The task is to find, among 12 films that contain aluminium, one whose electron affinity is 3.567 eV within 0.080 eV. The electron affinity comes from HSE06 calculations in VASP, run for one candidate at a time. Before these calculations, the structures had been relaxed with PBEsol.

Earlier calculations give the band gap for every candidate, listed below.

| candidate | crystal structure | film | band gap (eV) |
|---|---|---|---|
| AlInO3(010) | Cc | 12.1 Å | 3.7 |
| Al2GaAs3(100) | Imm2 | 6.0 Å | 0.8 |
| Al3AsP2(100) | Imm2 | 5.9 Å | 1.0 |
| AlInAs2(11-20) | R3m | 6.2 Å | 0.9 |
| AlBN2(010) | Pmc2_1 | 15.0 Å | 3.1 |
| Al3GaSb4(11-20) | R3m | 8.7 Å | 1.3 |
| Al2AsP(11-20) | R3m | 7.9 Å | 1.9 |
| Al5SbAs4(11-20) | R3m | 8.2 Å | 1.5 |
| AlGaSbP(11-20) | P3m1 | 4.1 Å | 2.3 |
| Al5Sb3As2(100) | I-4m2 | 4.2 Å | 2.0 |
| ScAlN2(010) | Pmmn | 8.7 Å | 2.3 |
| BaAl2Te4(100) | I422 | 12.7 Å | 2.6 |

Earlier results for films that contain aluminium show that those with a larger band gap mostly have a smaller electron affinity. That guides the choice of the next candidate. First up is AlInAs2(11-20). Its electron affinity comes out at 4.611 eV. The result is above the target, so I moved to a crystal with a larger band gap, namely Al5Sb3As2(100) at 2.0 eV. It gives 3.565 eV. Al5Sb3As2(100) meets the target of 3.567 eV with 3.565 eV, after two runs.